At what thickness of a film with (101) faces does MoGe2 (I4/mmm) reach a density of states near the Fermi level of 0.532 states/eV per atom, within 0.010 states/eV per atom? Calculations with PBE in GPAW 26.7.0 can answer that, as follows. The set of settings is fixed at 6.2, 9.3, 12.4 and 15.5 Å, and runs outside that set are not possible.

At 15.5 Å the result is 0.484 states/eV per atom.

At an end of the range, the first value was too low. There is nothing further out to try, so the search steps inward to 12.4 Å, where the value is 0.538 states/eV per atom. That falls within the tolerance around the target, which ends the search.